## Searching crystals that contain aluminium for a target effective electron mass

Among 11 crystals that contain aluminium, the workflow searches for one with an effective electron mass of 0.091 mₑ within 0.020 mₑ. The effective electron mass is obtained from PBEsol calculations in CP2K, one candidate at a time. The table below lists the band gap of each candidate, taken from earlier calculations.

| candidate | band gap (eV) |
|---|---|
| Al2Ga2InAs5 (R3m) | 0.304 |
| Al3GaIn6P10 (C2) | 1.079 |
| Al2InSbAs2 (Cm) | 0.573 |
| Al10GaInAs12 (Amm2) | 1.284 |
| LiAlCd2Se4 (I-42m) | 1.524 |
| Sc2AlGaS5O (Cm) | 0.648 |
| Al3Ga2InSb6 (Cm) | 0.406 |
| ScAlO3 (R-3c) | 3.951 |
| SrHfAl2O6 (P4/mmm) | 2.173 |
| LiAlC (P6_3/mmc) | 1.948 |
| Al3InO6 (R-3) | 3.500 |

Previous results for crystals that contain aluminium point to a common trend, in which candidates with a larger band gap mostly have a larger effective electron mass. This trend is used to pick the next candidate. The first crystal to be calculated is LiAlC, and the result is 0.320 mₑ. Because the value is too high, the search turns to LiAlCd2Se4, which has a smaller band gap (1.524 eV). The calculation gives 0.147 mₑ. The last two results, joined by a straight line, meet the target at a band gap of about 1.387 eV. Of the remaining crystals, Al10GaInAs12 (1.284 eV) is closest. It gives 0.151 mₑ. With Al10GaInAs12, the result moved away from the target instead of toward it. The band gap is a useful guide but not a complete one, and the search continues. To bring the value down, the next candidate should have a smaller band gap. The choice is Al3GaIn6P10, at 1.079 eV, which gives 0.096 mₑ. That meets the target of 0.091 mₑ within the tolerance, and the search stops after four runs.